We want the biaxial strain in the (001) plane at which Ti2V2CN (C2/m) has a volume per atom of 11.87 Å³, give or take 0.01 Å³, and find it with r2SCAN in VASP. The runs are restricted to -0.5, 0, +0.5 and +1 %. No other settings can be used.

A first calculation at 0 % yields 11.71 Å³.

The current value is too low. It is known that stretching a crystal usually gives it more volume, so +0.5 % is the sensible next step. The run at +0.5 % gives 11.79 Å³.

A straight line through the last two runs reaches the target at about +1.00 %. The nearest available setting is +1 %, which gives 11.87 Å³.

That is within the tolerance, and the search is complete.